How we set the volume per atom of CsSnIBr2 (P4/mmm) by changing the strain along [110] under uniaxial stress

The question was at which strain along [110] under uniaxial stress the volume per atom of CsSnIBr2 (P4/mmm) would reach 42.41 Å³, within 0.03 Å³, and we answered it with PET-MAD-S 1.6 calculations in UPET. Only the settings -2, -1, 0, +1 and +2 % are admissible for the calculations.

Our first try was at -1 %, which came out at 42.09 Å³.

Since stretching a crystal usually gives it more volume, and our value was too low, we went to +1 % next. It came out at 42.39 Å³.

This result was close enough to the target of 42.41 Å³, and the search ended after two runs.